To find the share of Se replaced by S at which CdSe (zinc blende) has a longitudinal speed of sound of 4.45 km/s (within 0.04 km/s), I ran a series of Stillinger-Weber calculations with LAMMPS. We can run the calculation at 0, 25, 50, 75 and 100 % and at no other setting.

A first calculation at 0 % comes out at 4.07 km/s.

The first run used the setting at the very end of the range, and its result was too low, so the search continued with the settings on the only side left, beginning with 25 %. It gave 4.25 km/s.

A straight line through the last two runs reaches the target at about 53 %. The nearest available setting is 50 %, which gives 4.45 km/s.

This is close enough to the target of 4.45 km/s, and the search ends after three runs.